The goal is the share of Se replaced by Te at which PtSe2 (CdI2 type) has a maximum zone-centre vibration frequency of 227.9 cm⁻¹, to within 3.0 cm⁻¹. Runs use r2SCAN+D3(BJ) in the unnamed code. Runs are restricted to 0, 16.7, 66.7, 83.3 and 100 %, and no other settings can be requested.

The first run, at 16.7 %, gives 217.5 cm⁻¹. The value is too low. With a single point the direction is unclear, so we try 0 %, which gives 228.5 cm⁻¹. This is within the tolerance, so the search ends. Between the runs, exactly 227.9 cm⁻¹ corresponds to about 0.9 %.